The transverse strain of Al5AsP4 (I-4) is to be brought to 0.921 %, within 0.080 %. The required strain along [001] under uniaxial stress is found by runs with GFN1-xTB, done in tblite. Available settings: -2.4, -1.2, +1.2 and +2.4 %. No other settings can be run.

The search is started at -1.2 %. The result is 0.421 %. -2.4 % is chosen next. The reason is that the current value is too low and a crystal that is stretched in one direction usually shrinks across it. The run at -2.4 % gives 0.866 %. The result is close enough to 0.921 %, and the search is complete.